The search covers 10 crystals that contain zirconium, looking for a density of states near the Fermi level of 0.33 states/eV per atom within 0.01 states/eV per atom, and each candidate is calculated individually with LDA in GPAW 26.7.0 with local orbitals. The geometries used here come from an earlier relaxation with PBE+D3(BJ).

The mean atomic mass, known beforehand for all candidates, is given in the table below.

| candidate | structure | mean atomic mass (u) |
|---|---|---|
| ZrHfSe6 | Pm | 92.9 |
| ZrTe2 | CdI2 type | 115.5 |
| ZrHfTiTe6 | P3m1 | 120.4 |
| ZrHfTe2Se2 | P2/m | 113.8 |
| ZrTiTeSe3 | Pm | 83.9 |
| ZrTiSe4 | P2/m | 75.8 |
| ZrHfAs2Br2 | P2/m | 96.6 |
| ZrSnSe4 | P2/m | 87.6 |
| ZrHfTe2Se2 | Pm | 113.8 |
| ZrTiP2Cl2 | Pmm2 | 45.3 |

Among crystals that contain zirconium, earlier results indicate that a higher mean atomic mass usually goes with a higher density of states near the Fermi level. That trend is used to guide the search.

The search begins with ZrHfTe2Se2 (Pm), for which the density of states near the Fermi level is 0.22 states/eV per atom. The value falls short, so the next choice is ZrHfTiTe6, whose mean atomic mass of 120.4 u is higher. Its result is 0.38 states/eV per atom. From a straight line through the last two points, the target should lie at a mean atomic mass of around 118.3 u. ZrTe2, at 115.5 u, is the closest of those left and gives 0.33 states/eV per atom. This is the crystal we were looking for, so the search stops here.